Among 10 crystals that contain tin, a crystal is sought whose formation energy lies within 0.08 eV/atom of -0.56 eV/atom. The formation energy is obtained candidate by candidate from PBEsol calculations in the unnamed plane-wave code. The table below records the volume per atom of the candidates, taken from earlier calculations.

```
candidate	volume per atom (Å³)
Li2WSnO6 (P4/m)	11.24
CuAg2Sn (P2_1/m)	16.78
MgZnSn6O8 (P1)	17.15
HfSn2 (P6_222)	21.80
GeSnO4 (P2_1/m)	12.18
Ba3Hf2SnO9 (P4/mmm)	14.25
Si2SnSe8C (P3m1)	48.70
CaLiSn (P-6m2)	24.19
NiAu2Sn (P4/mmm)	16.41
La3Ag3AuSn4 (Cm)	24.34
```

Among crystals that contain tin, earlier results indicate that a larger volume per atom mostly goes with a higher formation energy. The selection of candidates is guided accordingly.

1. The search started from Li2WSnO6, for which the calculated formation energy is -1.96 eV/atom.
2. Because the result is too low, a candidate with a larger volume per atom followed, namely CaLiSn with 24.19 Å³. The calculated value is -0.60 eV/atom.

As this agrees with the target of -0.56 eV/atom, the crystal in question is the one sought, found after two runs.